At which strain along [001] under uniaxial stress does the band gap of SiGeO4 (Cmmm) come to 3.621 eV, within 0.020 eV? I tried to answer this with rSCAN calculations in VASP. I used crystal structures that had already been relaxed with PBEsol. Only the following settings could be computed: -1.2, 0, +1.2 and +2.4 %.

At 0 %, the result is 3.880 eV. The value is above the target. With only one point I cannot yet tell the direction, so my second run is at +1.2 %, giving 3.747 eV. Drawing a straight line through the last two results, I expect the target near +2.3 %. I ran the closest available setting, +2.4 %, and got 3.616 eV. That result lies within the tolerance, so three runs were all it took.